**CsAgO (I4/mmm): solving for the biaxial strain in the (001) plane that yields a given in-plane stress**

We want to find the biaxial strain in the (001) plane at which CsAgO (I4/mmm) has an in-plane stress of 0.773 GPa, give or take 0.090 GPa. The runs use PET-MAD-S 1.6 in UPET 0.3.1. Calculations are possible at -2, -1, +1 and +2 %, and at no other settings.

Running at −2 % first, we obtain −1.017 GPa. The current result is too low. It is known that more stretching needs more tensile stress, so the search continues with −1 %. This gives −0.466 GPa. From the last two runs, a linear estimate lands at about +1.2 %. The closest setting we have is +1 %. There the value is 0.434 GPa. The last two results, joined by a straight line, point to about +1.8 %. Running at the nearest available setting, +2 %, gives 0.819 GPa. This is within the tolerance of the target, so the search stops here.